Selecting one of the crystals of space group C2 that contain oxygen by its volume per atom

The question is which of the 10 crystals of space group C2 that contain oxygen reaches a volume per atom of 13.25 Å³ within 0.20 Å³. Each candidate gets its own calculation with MACE-MPA-0 in MACE.

Known beforehand is the mean atomic mass of every candidate:

```
candidate     mean atomic mass (u)
Sr3Cu2PbO6                   57.76
HfTiO4                       48.39
Li4NbSbO6                    28.20
CsRbTl2Bi4O8                 99.44
ScInGe2O7                    37.91
Zr6SiGeO16                   37.67
Li2PdO2                      30.46
ZrWBi2O8                     68.42
Y3Sc3Ta2O14                  44.89
TaNb3Ga4O16                  41.44
```

Earlier results for crystals of space group C2 that contain oxygen show that a higher mean atomic mass mostly goes with a larger volume per atom. This guides the choice among the candidates. The search starts with ZrWBi2O8. The result is 13.96 Å³. Since this exceeds the target, the search moves to a lower mean atomic mass. Sr3Cu2PbO6 has 57.76 u and gives 15.08 Å³. Sr3Cu2PbO6 moved the result the wrong way despite its mean atomic mass. The mean atomic mass does not decide everything. The search continues. Since the value is above the target, HfTiO4 follows, with its lower mean atomic mass of 48.39 u. It gives 13.11 Å³. Its value meets the target of 13.25 Å³. This is the crystal that was looked for.